There are 11 crystals that contain selenium to choose from, and the goal is a maximum zone-centre phonon frequency without LO shift of 239.3 cm⁻¹ within 6.0 cm⁻¹. Candidates are calculated in turn with PBE+D3(BJ) in the unnamed code. Earlier calculations already provide the bulk modulus of all candidates:

\begin{tabular}{lr}
\hline
candidate & bulk modulus (GPa) \\
\hline
Mo4Te3Se4S (P3m1) & 53 \\
In4Se3S3 (P2/m) & 37 \\
Zr3HfSe8 (P-3m1) & 37 \\
AlSbTeSe2 (R3m) & 38 \\
ReW3Se8 (P-6m2) & 51 \\
GeSn2Se6 (P-31m) & 35 \\
TiSnSe4 (P2/m) & 38 \\
Ti3SeS5 (P3m1) & 45 \\
GaInTeSe (P-6m2) & 27 \\
ZrHfSnSe6 (P312) & 32 \\
GaIn3Se4 (Cm) & 28 \\
\hline
\end{tabular}

The choice follows a trend seen in earlier results for crystals that contain selenium: those with a higher bulk modulus mostly have a higher maximum zone-centre phonon frequency without LO shift as well.

The first candidate is In4Se3S3, with a maximum zone-centre phonon frequency without LO shift of 273.8 cm⁻¹.

That is too high, so the next pick has a lower bulk modulus: ZrHfSnSe6, with 32 GPa. It gives 237.0 cm⁻¹.

With this result inside the tolerance, the search is complete after two runs.